Here we search for one setting. What pressure brings the mean nearest-neighbour distance of La2MgBiO6 (R-3) to 2.097 Å? We accept any result within 0.003 Å. The runs use VASP 6.6.1 with PBEsol. Runs are possible at 0, 4, 8 and 12 GPa, and at no other setting.

Run one, at 0 GPa, gives 2.148 Å. So far the value is too high. Since pressure usually brings the atoms closer together, the search moves to 4 GPa. That run gives 2.120 Å. Fit a straight line to the last two points. The target falls at roughly 7.3 GPa. So we run at 8 GPa, the nearest setting. We get 2.098 Å. This is within the tolerance, and the search ends. In total we made three runs.